## Locating the share of Zn replaced by Y at which ZnO (rock salt) reaches the wanted maximum gap near the Fermi level

Task for ZnO (rock salt): tune the share of Zn replaced by Y until the maximum gap near the Fermi level hits 1.481 eV, within 0.010 eV. All runs use r2SCAN in VASP. The setup allows runs at 0, 3.7, 6.25 and 12.5 % and at no other settings.

First run at 0 %: 1.547 eV. Since the first run already uses an extreme setting and its value is too high, the search can only move one way. 6.25 % is next and gives 1.478 eV. That lies close enough to 1.481 eV, and the search ends after two runs. Interpolation between the runs gives about 5.98 % for exactly 1.481 eV.